### Computational screening of crystals that contain zinc by formation energy

Using VASP with rSCAN, formation energy is calculated candidate by candidate to find which of 10 crystals that contain zinc reaches -1.40 eV/atom within 0.04 eV/atom.

The mean atomic mass of each candidate is already known and listed below.

| candidate | mean atomic mass (u) |
|---|---|
| Zn3Au (Cu3Au type) | 98 |
| ZnBeSe2 (P3m1) | 58 |
| MgZnO2 (R3m) | 30 |
| ZnTe (zinc blende) | 96 |
| Zn5TeSeS3 (Imm2) | 63 |
| MgZnSeS (P3m1) | 50 |
| ZnCdSeS (P3m1) | 72 |
| MgScZn2 (Heusler) | 50 |
| CaZnSeS (P3m1) | 54 |
| ZnSe (zinc blende) | 72 |

Earlier results for crystals that contain zinc indicate that those with a higher mean atomic mass mostly have a higher formation energy, which is used to guide the search.

1. Starting with Zn3Au yields -0.12 eV/atom.
2. A lower mean atomic mass is needed, and CaZnSeS (54 u) is calculated next, returning -1.39 eV/atom.

Matching the target of -1.40 eV/atom, this crystal is the one sought, found after two runs.